At which pressure does the minimum direct gap of Mg7ZnO8 (P2/m) come to 4.72 eV, within 0.01 eV? We determine this with LAK in VASP 6.6.1. For the structures, we rely on a prior relaxation with PBE. The available settings are 0, 1.5, 3 and 4.5 GPa, and no others.

At 0 GPa, the first run yields 4.64 eV. A first result below the target at the outermost setting leaves only one direction open. The search therefore turns to 3 GPa and finds 4.79 eV. A straight line through the two latest results crosses the target near 1.6 GPa. We therefore calculate at 1.5 GPa, the nearest setting, and get 4.72 eV. This is close enough to the target of 4.72 eV, which ends the search after three runs.